# Searching crystals that contain carbon for a target density of states near the Fermi level

Search among 14 crystals that contain carbon for a density of states near the Fermi level of 0.33 states/eV per atom within 0.02 states/eV per atom, calculating one candidate at a time with MS2 in GPAW. All structures had been relaxed with rev-vdW-DF2 before these calculations. The candidates, with mean atomic mass as already known:

```
candidate           mean atomic mass (u)
Si2SnPbC2 (P3m1)                   67.68
Si3Ge2Sn2C3 (P3m1)                 50.30
GeSnPbC (P3m1)                    102.64
SiC (rock salt)                    20.05
Te3CS (Cm)                         85.37
SiSn2C (P-6m2)                     69.38
SnGeSiC (P3m1)                     57.86
SiC (Pmm2)                         20.05
ZrSi3C4 (Pmm2)                     27.94
GePbTeC (P3m1)                    104.86
Si2GeSnC2 (P3m1)                   45.26
Si2GeC3 (P3m1)                     27.47
SiPb2C (P-6m2)                    113.62
B2TeC (P3m1)                       40.31
```

Earlier results for crystals that contain carbon show that those with a higher mean atomic mass mostly have a higher density of states near the Fermi level. This guides the choice.

The first candidate, SiC (Pmm2), gives 0.16 states/eV per atom.

That is too low, so the next candidate has a higher mean atomic mass: SnGeSiC, with 57.86 u. It gives 0.17 states/eV per atom.

The value lies below the target, and a candidate with a higher mean atomic mass is taken: Te3CS (85.37 u), which gives 0.23 states/eV per atom.

The result is too low, so GePbTeC follows, its mean atomic mass higher at 104.86 u. Result 0.24 states/eV per atom.

The value lies below the target, and a candidate with a higher mean atomic mass is taken: SiPb2C (113.62 u), which gives 0.65 states/eV per atom.

For the wanted crystal, the search rule and the results so far give a mean atomic mass between 104.86 u and 113.62 u. All untried candidates lie outside this range, so the search ends without a match. GePbTeC came closest, at 0.24 states/eV per atom.